I used BLYP in VASP 6.6.1 to find which of 10 crystals that contain lanthanum reaches a band gap of 3.89 eV. The tolerance was 0.20 eV, and each run covered one candidate. The crystal structures had been relaxed beforehand with PBE, a different method from the one used here. This table lists the known mean atomic mass of every candidate.

```
candidate           mean atomic mass (u)
La3ScO6 (R-3)                       55.8
CsLaZr2O6 (Amm2)                    55.0
LaAlO3 (I4/mcm)                     42.8
LaScO3 (I4/mcm)                     46.4
CsLaIrO4 (I4mm)                     75.4
KLaIrO4 (I4mm)                      62.0
LaY3Al4O12 (Im-3m)                  35.3
RbLaIrO4 (I4mm)                     68.7
LaTiO3 (I4/mcm)                     47.0
NaLaIrO4 (I4mm)                     59.7
```

Earlier results tell us something about crystals that contain lanthanum. When the mean atomic mass is higher, the band gap is mostly smaller. I relied on that.

The first candidate is LaScO3. Its band gap comes out as 3.46 eV. That is too low. So the next candidate has a lower mean atomic mass: LaAlO3, at 42.8 u. It gives 3.77 eV. That matches the target of 3.89 eV. The search ends with this crystal, after two runs.